**Selecting among crystals that contain copper by mean nearest-neighbour distance**

Among 9 crystals that contain copper, we seek one with a mean nearest-neighbour distance of 2.50 Å, allowing a deviation of 0.03 Å. Each candidate is calculated separately with MACE-MPA-0, using MACE. The following table lists the candidates together with their mean atomic masses, which were available beforehand.

```
candidate,structure,mean atomic mass (u)
ZnCu2SiSe4,I-4,67.1
AlCdCuO3,P3m1,41.8
ZrInCuBi,P4/nmm,119.6
SrCuSO,Cmcm,49.8
LiCu3O8,Amm2,27.1
CuSiO3,R3c,27.9
Ga3InCu4O8,P-3m1,44.1
ZrCuN2,R-3m,45.7
ZnCu2GeSe4,I-42m,72.6
```

Earlier results for crystals that contain copper show that those with a higher mean atomic mass mostly have a larger mean nearest-neighbour distance, and this guided the choice of candidates.

The search begins with ZnCu2SiSe4, and the calculation gives 2.38 Å.

That result is too low, so the next candidate is a crystal with a higher mean atomic mass: ZnCu2GeSe4, whose mean atomic mass is 72.6 u. It gives 2.43 Å.

The value falls short, so ZrInCuBi is calculated next, as its mean atomic mass of 119.6 u is higher. This gives 2.91 Å.

The search ended after three runs without a match. Taken together, the results so far and the rule that guided the search point to a crystal with a mean atomic mass between 72.6 u and 119.6 u, but none of the untried candidates falls in that range. The closest result was that of ZnCu2GeSe4, at 2.43 Å.